The question for GaInN2 (P3m1) is at which pressure its lattice parameter c reaches 5.462 Å, within 0.004 Å. We answer it with PBEsol calculations in Quantum ESPRESSO. We can run the calculations at 0, 3, 6 and 9 GPa and at no other settings.

We start at 0 GPa and get 5.493 Å.

So far the result is too high. We know that pressure usually shortens the lattice parameters, so that points to 6 GPa as the next setting. It gives 5.438 Å.

A linear estimate from the last two points puts the target near 3.4 GPa, so we run the closest setting, 3 GPa, and get 5.465 Å.

That is inside the tolerance, so the search stops here after three runs.